At which pressure does the basal-plane product of resistivity and mean free path of TiCu (P4/nmm) come to 9.44 ×10⁻¹⁶ Ω m²? We accept results within 0.02 ×10⁻¹⁶ Ω m². The calculations use PBE in VASP 6.6.1. The runs are limited to 0, 2, 4, 6 and 8 GPa.

The first run is at 0 GPa. It gives 9.90 ×10⁻¹⁶ Ω m². The search started at one end of the range, and the result was too high. That leaves only the settings on one side. I chose 4 GPa for the next run. The result was 9.60 ×10⁻¹⁶ Ω m². A linear estimate from the last two runs gives about 6.1 GPa. The closest setting we have is 6 GPa. The run there gives 9.49 ×10⁻¹⁶ Ω m².

We moved in the right direction but did not reach the target. So we continue to 8 GPa. The result is 9.43 ×10⁻¹⁶ Ω m². That is close enough to the target of 9.44 ×10⁻¹⁶ Ω m². The search stops here. To reach exactly 9.44 ×10⁻¹⁶ Ω m², interpolation between the runs suggests a setting of about 7.67 GPa.